Using PBEsol in Quantum ESPRESSO, we calculate the density of Fe4Co (Fmmm) at several values of the biaxial strain in the (001) plane until it reaches 8.322 g/cm³, within 0.020 g/cm³. Calculations are available only at -1, 0, +1 and +2 %, so the answer has to be chosen from among these settings.

Starting at 0 %, the result is 8.530 g/cm³. The result up to now is too high. It is known that stretching a crystal usually lowers its density, so the setting should be changed in that sense, and we therefore try +1 %, obtaining 8.429 g/cm³.

A linear estimate based on the last two runs gives about +2.1 %. The nearest possible setting, +2 %, yields 8.329 g/cm³. That is close enough to the target, and the search is complete after three runs.